**The mean nearest-neighbour distance across crystals of space group P3m1 that contain nitrogen: finding a match to a target**

We have 11 crystals of space group P3m1 that contain nitrogen and want one with a mean nearest-neighbour distance of 2.2171 Å, give or take 0.0090 Å. The mean nearest-neighbour distance is obtained from PBE calculations in VASP 6.6.1, for one candidate after another. We already have the mean atomic mass for all candidates. These values are listed here.

```
candidate   mean atomic mass (u)
TiW4CN4                       85
TiVCrN3                       32
MgGePN                        35
HfAlCN                        58
Al2GaIn3N6                    46
Hf2TiCN2                      74
Ga2PN                         46
HfTa2CN2                      97
HfTaV2N4                      65
Ga3As2N                       62
Al3B2AsN6                     22
```

In earlier results for crystals of space group P3m1 that contain nitrogen, candidates with a higher mean atomic mass have mostly had a larger mean nearest-neighbour distance, which points the search in a useful direction.

1. Our first choice is Al3B2AsN6. Its mean nearest-neighbour distance is 1.7417 Å.
2. The result lies below the target. We therefore move to HfTa2CN2, with a higher mean atomic mass of 97 u, and obtain 2.2211 Å.

Since the result lies within the tolerance, this is the crystal sought and no further candidates need checking.